The aim is to find, among 12 crystals of space group P6_3/mmc, one with a density of 6.728 g/cm³, give or take 0.400 g/cm³. Candidates are calculated one by one with PBEsol in Quantum ESPRESSO 7.5. Already known for all candidates is the mean atomic mass, listed below.

| candidate | mean atomic mass (u) |
|---|---|
| NiRu2 | 86.9 |
| NbCo2 | 70.3 |
| Nb2AlC | 56.2 |
| AlAu2 | 140.3 |
| Ti2SnC | 56.6 |
| Ta3CrC2 | 103.1 |
| CaHCl | 25.5 |
| LaAl3C3 | 36.6 |
| CdNi2Si | 64.5 |
| CrMoN2 | 44.0 |
| LaScO3 | 46.4 |
| Cs2S | 99.3 |

Earlier results for crystals of space group P6_3/mmc show that those with a higher mean atomic mass mostly have a higher density, which helps guide the choice. Candidate one is CaHCl, and it gives 2.596 g/cm³. Below target. Next is Ti2SnC, chosen for its higher mean atomic mass (56.6 u), and it gives 6.465 g/cm³. This crystal fits the target, and the search ends here.